Finding the biaxial strain in the (111) plane that gives Si (diamond) the density we want

Here we're looking for the biaxial strain in the (111) plane that gives Si (diamond) a density of 2.29 g/cm³, within 0.01 g/cm³. The calculations are done with spline MEAM in LAMMPS 22 Jul 2025. The runs are limited to -2.4, -1.2, 0, +1.2 and +2.4 %, with nothing in between.

First try: 0 %, which gives 2.33 g/cm³. So far the result is too high. The physics helps here: stretching a crystal usually lowers its density. Following that, we pick +2.4 %, which comes out at 2.26 g/cm³. A straight line through the last two runs hits the target at about +1.4 %. The nearest setting we can use is +1.2 %, which gives 2.29 g/cm³. That's within the tolerance of the target, so we can stop here.

Putting all of those runs in one place, in order, gives the following table.

| strain (%) | density (g/cm³) |
|---|---|
| 0 | 2.33 |
| 2.4 | 2.26 |
| 1.2 | 2.29 |